**Adjusting biaxial strain in the (001) plane to reach a chosen minimum optical phonon frequency in Li2GaRh (F-43m)**

This workflow looks for the biaxial strain in the (001) plane that brings the minimum optical phonon frequency of Li2GaRh (F-43m) to 188.0 cm⁻¹, allowing a deviation of 0.5 cm⁻¹, and answers the question with PBEsol calculations in VASP. Calculations are limited to a fixed set of settings, namely -2.4, -1.2, 0, +1.2 and +2.4 %.

The initial run is made at 0 % and returns 184.4 cm⁻¹. This is too low, and a single run does not show which way the setting should move, so a second run follows at +1.2 %. It gives 179.7 cm⁻¹. The linear estimate from the last two runs is about -0.9 %. Taking the nearest available setting, -1.2 %, the calculation gives 186.5 cm⁻¹. Continuing in the same direction, which proved correct but insufficient, the run at -2.4 % yields 187.7 cm⁻¹. The result is within the tolerance, so the workflow accepts it and stops the search.